**Adjustment of strain along [110] under uniaxial stress to reach the required volume per atom of InAs (zinc blende)**

For InAs (zinc blende), the strain along [110] under uniaxial stress is varied until the volume per atom equals 28.546 Å³ within 0.020 Å³. Each run is an r2SCAN calculation in GPAW 26.7.0. Only the settings 0, +0.8, +1.6 and +2.4 % can be run.

Run 1 at 0 %: 28.344 Å³. Status: too low. Because stretching a crystal usually gives it more volume, the search moves to +0.8 %, which yields 28.444 Å³. From a straight line through the two latest results, the target falls at roughly +1.62 %. The closest available setting is +1.6 %. It yields 28.547 Å³. The target of 28.546 Å³ is met within tolerance, and the search stops here.

Runs described above, in the order in which they were made:

| strain (%) | volume per atom (Å³) |
|---|---|
| 0 | 28.344 |
| 0.8 | 28.444 |
| 1.6 | 28.547 |